Finding the pressure that gives LiCu2Si (Heusler) the elastic constant C11 we want

For LiCu2Si (Heusler), we look for the pressure that brings the elastic constant C11 to 181.15 GPa, within 5.00 GPa. Each run uses PBEsol in Quantum ESPRESSO. We can only run calculations at 0, 5, 10, 15 and 20 GPa, so those are the settings we have to work with.

At 0 GPa, our first calculation gives 159.43 GPa. Starting at an end of the range, we get a value that is too low. That leaves one direction to search in. 5 GPa comes next and gives 184.12 GPa. This one lands close enough to 181.15 GPa, inside the tolerance, and the search ends.